Using Quantum ESPRESSO with PBEsol, we search for the biaxial strain in the (0001) plane at which ScAl2Ga3N6 (P31m) has a mean nearest-neighbour distance of 1.936 Å, to within 0.001 Å. Runs can be done at -0.5, 0, +0.5 and +1 %, but not at any setting in between or beyond.

The first run, at +0.5 %, gives 1.932 Å.

The value we have is too low, and we know that stretching a crystal usually moves its atoms apart. That points us to +1 %. This run gives 1.935 Å.

That falls close enough to 1.936 Å, and the search is done.